Calculations with PBEsol in VASP are used to find the pressure at which the lattice parameter c of GeSnSeS (R3m) equals 19.060 Å within 0.040 Å. The choice is limited to 0, 2, 4 and 8 GPa, since calculations are possible at these settings and at no others.

The first run, at 0 GPa, gives 19.932 Å. It is known that pressure usually shortens the lattice parameters. Because the current value is too high, the next run used 4 GPa and obtained 19.340 Å. That moved toward the target without reaching it, so the search goes on to 8 GPa, which gives 19.049 Å. This is within the tolerance. The search is complete after three runs.

All runs are collected in the following table in the order they were carried out.

| pressure (GPa) | c (Å) |
|---|---|
| 0 | 19.932 |
| 4 | 19.340 |
| 8 | 19.049 |